Which of 10 single layers has an energy above the bulk of 0.630 J/m², within 0.010 J/m²? We calculate the energy above the bulk for one candidate at a time with PBE+D3(BJ) in VASP. The table lists the mean nearest-neighbour distance of each candidate from earlier calculations.

| candidate | mean nearest-neighbour distance (Å) |
|---|---|
| Cu2Sb2Se5 | 2.66 |
| Hf3TaSe7S | 2.59 |
| Ga2In2TeSe3 | 2.55 |
| As | 2.47 |
| Zr2TeSeS2 | 2.63 |
| CoSO | 2.02 |
| Sb6Te6Se2S | 2.91 |
| VPt3Se8 | 2.51 |
| Nb2CS2 | 2.33 |
| WSeC | 2.03 |

The choice follows a trend seen in earlier results for single layers. When the mean nearest-neighbour distance is larger, the energy above the bulk is mostly lower. Candidate 1 is Hf3TaSe7S, with a result of 0.471 J/m². Too low. We pick a candidate with a smaller mean nearest-neighbour distance, As (2.47 Å). The result is 0.623 J/m². This is the crystal the search looked for.